Runs with PBE in VASP were carried out on AlCuPBr (single layer) to find the biaxial strain in its plane that gives a mean nearest-neighbour distance of 2.3561 Å, within 0.0006 Å. The runs are limited to -1, -0.5, 0, +0.5 and +1 %, and no other settings can be calculated.

A first run was made at 0 %, giving 2.3549 Å. With the value so far being too low, the search is moved towards +1 %, because stretching a crystal usually moves its atoms apart. This run gives 2.3606 Å.

As the target is enclosed by the runs at 0 % and +1 %, the setting +0.5 % between them was chosen. It gave 2.3577 Å. Between the neighbouring settings 0 % and +0.5 %, the results pass the target of 2.3561 Å, yet neither is within the tolerance. It is estimated by linear interpolation that the target is reached at about +0.21 %. The closest value obtained is 2.3549 Å, with 0 %.